Which biaxial strain in the (001) plane gives Al2Ga3As5 (I-4m2) a density of 4.55 g/cm³? We accept any result within 0.01 g/cm³. To find out, we run GFN1-xTB calculations in tblite. Only the following settings can be chosen for a run: -2, -1, 0, +1 and +2 %.

The first run is at 0 %. It gives 4.59 g/cm³. The current value is too high. Here the physics helps, since stretching a crystal usually lowers its density. The next setting is therefore +1 %. It gives 4.55 g/cm³. The result is close enough to the target of 4.55 g/cm³. We can stop the search now.